This part of the data set records a search for the biaxial strain in the (0001) plane that brings the mean nearest-neighbour distance of Cd8Te3Se4S (P3m1) to 2.6607 Å, to within 0.0007 Å, using calculations with PET-OMAD-S in UPET 0.3.1. The settings available for runs are -1, -0.5, 0, +0.5 and +1 %, and each run uses exactly one of them.

Starting at 0 %, the value obtained is 2.6568 Å. The result up to here was too low. Given that stretching a crystal usually moves its atoms apart, the appropriate next setting was +0.5 %, and it gave 2.6604 Å. The result falls within the tolerance around the target 2.6607 Å, which ended the search after two runs.